### Tuning the band gap of Cd4SeS3 (Cm) by thickness of a film with (010) faces

The task is to find the thickness of a film with (010) faces that brings the band gap of Cd4SeS3 (Cm) to 1.617 eV within 0.030 eV. To this end, calculations were performed with PBE in GPAW 26.7.0. Calculations can be carried out only at the following settings: 4.2, 6.4, 8.5 and 10.6 Å.

The initial run was made at 8.5 Å and produced 1.744 eV.

As the value is too high and the direction of the dependence is not yet known, a second run followed at 10.6 Å, with the result 1.601 eV.

This lies within the tolerance of the target, and the search is concluded after two runs.